### Finding the strain along a shortest lattice vector under uniaxial stress at which ScTeCl (single layer) reaches the wanted minimum direct gap

Goal: the strain along a shortest lattice vector under uniaxial stress at which the minimum direct gap of ScTeCl (single layer) reaches 2.459 eV, within 0.005 eV. Calculations with r2SCAN in GPAW answer this. Only the settings -2, -1, 0, +1 and +2 % are available for runs.

Starting at 0 % gives 2.416 eV. The value is too low, but a single run cannot tell which way to move. At −2 % we get 2.460 eV. 2.460 eV at −2 % meets the target of 2.459 eV. Total: two runs.